**Looking through sheets that contain zirconium for a set value of minimum direct gap**

Among 12 sheets that contain zirconium, we look for one with a minimum direct gap of 2.167 eV, to within 0.050 eV. Each candidate is calculated in turn, with PBE in GPAW.

We start from known values. Earlier calculations give the following mean nearest-neighbour distances:

| candidate | mean nearest-neighbour distance (Å) |
|---|---|
| ZrHfBr2N2 | 2.40 |
| ZrTiPt2S8 | 2.44 |
| Zr2BrN2Cl | 2.38 |
| ZrPtSeS3 | 2.45 |
| Zr2PtSnS8 | 2.48 |
| Zr2TiSe3S3 | 2.52 |
| ZrHf3S8 | 2.56 |
| Zr3SeS5 | 2.58 |
| ZrHfI2N2 | 2.46 |
| ZrSn3SeS7 | 2.57 |
| ZrTiPtS6 | 2.45 |
| Zr3TiS8 | 2.50 |

Earlier results give a guide for sheets that contain zirconium: when the mean nearest-neighbour distance is larger, the minimum direct gap is mostly smaller. We begin with ZrPtSeS3, which gives 1.258 eV. Below the target, so we choose ZrHfBr2N2, whose mean nearest-neighbour distance of 2.40 Å is smaller, and obtain 2.166 eV. So this is the crystal we wanted, and the search ends here.